Aim of this series: pick out, from 11 crystals of three elements, a crystal with a formation energy of −0.567 eV/atom within 0.090 eV/atom, calculating one candidate at a time with r2SCAN+D3(BJ)-ATM in the unnamed code.

Known beforehand, the mean atomic mass of each candidate is listed below.

| candidate | structure | mean atomic mass (u) |
|---|---|---|
| Bi3Te2S | P-3m1 | 152.37 |
| CuScO2 | P6_3/mmc | 35.12 |
| MoTeSe | Pnma | 100.84 |
| Zr3AlN | Cmcm | 62.93 |
| Nb2AsP | Pc | 72.93 |
| MgZnS2 | Pmc2_1 | 38.45 |
| Zr4S5O3 | Pm | 47.77 |
| GaInS2 | P-6m2 | 62.17 |
| GaCuSe2 | I-42d | 72.80 |
| SrCa4O5 | C2/m | 32.79 |
| In3Sb2As | P3m1 | 110.48 |

Earlier results for crystals of three elements showed that those with a higher mean atomic mass mostly had a higher formation energy. This guided the choice of candidates.

The first crystal calculated was In3Sb2As, with a result of −0.232 eV/atom. The last result was above the target. Next was MoTeSe, chosen for its lower mean atomic mass of 100.84 u, and it gave −0.515 eV/atom. Its result lay within the tolerance, so this was the crystal looked for. The search ended after two runs.